For Ga2In3P5 (R3m), the biaxial strain in the (0001) plane giving a mean nearest-neighbour distance of 2.444 Å, with a tolerance of 0.002 Å, was searched for. The calculations were carried out at the SevenNet-0 level using SevenNet. For this search, computations are limited to the settings -4.5, -3, -1.5 and 0 %.

The first run, at 0 %, gave 2.464 Å. A value that is too high has been obtained up to this point. Since stretching a crystal usually moves its atoms apart, the setting −3 % is selected next, and the result is 2.443 Å. The target of 2.444 Å is thus met within the tolerance, and the search is ended after two runs. By interpolation between the runs, exactly 2.444 Å would be reached at about −2.86 %.